Screening point defects in crystals that contain tellurium by change in volume per atom

Of 13 point defects in crystals that contain tellurium, I want the one whose change in volume per atom is -1.273 %, within 0.200 %. Calculations with r2SCAN in VASP are done for one candidate at a time.

Earlier calculations provide the distance to the site's neighbours for all candidates, listed here.

```
candidate   crystal structure                                         defect  mean distance to neighbours (Å)
Ga2TeS2                I4_1md                     Pb-doped, cell of 30 atoms                           2.7982
HgTe              zinc blende                                          25% I                           3.1690
GaIn2Te2Se               P3m1                                         25% Pb                           3.2536
PbTe                rock salt                     Pd-doped, cell of 32 atoms                           2.9510
CdHg3Te4                 Pmm2                                       8.33% Ga                           2.6946
BaTe2                  I4/mcm                                       12.5% Cs                           3.7722
GaAgTe2                 I-42d                                         25% As                           2.4790
MgZn2Te3                 P3m1                     Sb-doped, cell of 24 atoms                           3.0650
Te5Se                      C2                     Sb-doped, cell of 36 atoms                           2.8616
Cd2HgTe2S                P3m1                     Br-doped, cell of 24 atoms                           2.9981
MgHg3Te4                I-42m                     Cd-doped, cell of 32 atoms                           2.8398
Ge2TeSe                    Cm  25% Bi, −1% biaxial strain in the (010) plane                           2.9349
Cd5Te4S                   R3m                     Se-doped, cell of 30 atoms                           2.6713
```

Among point defects in crystals that contain tellurium, the distance to the site's neighbours and the change in volume per atom have mostly risen together in earlier results: where the distance to the site's neighbours is larger, the change in volume per atom is usually larger. The search uses this as a guide.

1. Starting with CdHg3Te4 with 8.33% Ga, the change in volume per atom is -0.124 %.
2. That is too high, so the next candidate should have a smaller distance to the site's neighbours: Se-doped Cd5Te4S, with 2.6713 Å. It gives -1.320 %.

This is the crystal that was looked for, so the search ends here.